# The biaxial strain in the (010) plane required for a target mean nearest-neighbour distance of TaAs2 (C2/m)

The task is to find the biaxial strain in the (010) plane at which TaAs2 (C2/m) has a mean nearest-neighbour distance of 2.58 Å, within 0.01 Å, using PBEsol in GPAW. Calculations are available only at the following settings: -0.8, 0, +0.8 and +1.6 %.

The run at 0 % comes first and gives 2.60 Å.

Because stretching a crystal usually moves its atoms apart and the value so far is too high, -0.8 % is the setting to try next. It gives 2.58 Å. This is within the tolerance, which ends the search after two runs.